The target was a band gap of 0.520 eV for Ag3SnP7 (P2_1/m), within 0.007 eV, reached by varying the biaxial strain in the (001) plane. The calculations used PBEsol in VASP. Runs were possible only at 0, +1, +2 and +3 %.

At 0 %, the first run gave 0.387 eV. Run 1, at the end of the range, fell short of the target. The search therefore continued on the one remaining side with +2 %, which gave 0.507 eV. The result moved toward the target but fell short. A run further on, at +3 %, gave 0.525 eV. This was within the tolerance, and the search for 0.520 eV ended after three runs.